The search concerned NiPS3 (C2/m): at which biaxial strain in the (001) plane would its volume per atom be 17.39 Å³, within 0.03 Å³? It was carried out with PBE+D3(BJ) in GPAW. Calculations could be performed at -1, -0.5, 0, +0.5 and +1 %, and at these settings alone.

A first run was made at 0 %. It gave 17.68 Å³. The value obtained so far was too high. Since stretching a crystal usually gives it more volume, the next run used -1 %, which gave 17.40 Å³. This result met the target of 17.39 Å³ within the tolerance, which ended the search after two runs.